We determine the biaxial strain in the (0001) plane at which Ga7P5N2 (R3m) attains a volume per atom of 17.90 Å³ to within 0.02 Å³, using PBEsol in VASP. Runs can be carried out only at 0, +0.5, +1 and +1.5 %, with no intermediate settings.

At 0 %, the initial calculation yields 17.50 Å³. The value obtained so far is too low. It is known that stretching a crystal usually gives it more volume, so the search moves to +1 % and obtains 17.77 Å³. Drawing a straight line through the last two results points to about +1.48 %. The run at +1.5 %, closest to this, gives 17.90 Å³. This value falls inside the tolerance, which concludes the search.